The question here is which of 10 single layers has a work function of 5.65 eV, to within 0.03 eV. I calculated the work function of the candidates one after another with PBE, using the unnamed code.

From earlier calculations, I compiled the mean nearest-neighbour distance of all candidates, as listed below.

```
candidate     mean nearest-neighbour distance (Å)
VMoS4                                       2.369
NbMoSe4                                     2.564
VClO                                        2.095
CrPt3Se8                                    2.522
CrS2                                        2.349
Ta4WS10                                     2.462
Cr2InFeBr4O4                                2.203
CrTe2                                       2.704
TaSnTe4                                     2.838
Ti2WSe5S                                    2.509
```

For single layers, previous results indicate that the work function is mostly smaller when the mean nearest-neighbour distance is larger. This guided my selection. The first candidate was NbMoSe4, for which I obtained a work function of 5.48 eV. Since the result is below the target, the next candidate was Ta4WS10, with a smaller mean nearest-neighbour distance of 2.462 Å. This gave 5.85 eV. Drawing a straight line through the two most recent points, I expect the target at a mean nearest-neighbour distance of roughly 2.517 Å. I therefore calculated CrPt3Se8, whose mean nearest-neighbour distance of 2.522 Å is the closest left, and obtained 5.58 eV. A straight line through the last two results puts the target at a mean nearest-neighbour distance of about 2.506 Å. Of the remaining candidates, Ti2WSe5S comes closest, at 2.509 Å, and it gave 5.67 eV. This agrees with 5.65 eV within the tolerance, so no further candidates needed to be examined.